At which biaxial strain in the (001) plane does the in-plane stress of AlGa2As3 (I-4m2) come to 2.4 GPa, to within 0.2 GPa? We answer this question with PET-OMat-S calculations in UPET. The search is restricted to the settings at which runs can be performed, namely -2.4, -1.2, +1.2 and +2.4 %.

Starting at +1.2 %, we obtain 1.2 GPa.

As the value found so far is too low and more stretching needs more tensile stress, the search continues with +2.4 %. The result at this setting is 2.3 GPa.

This value is close enough to 2.4 GPa, and the search is complete after two runs.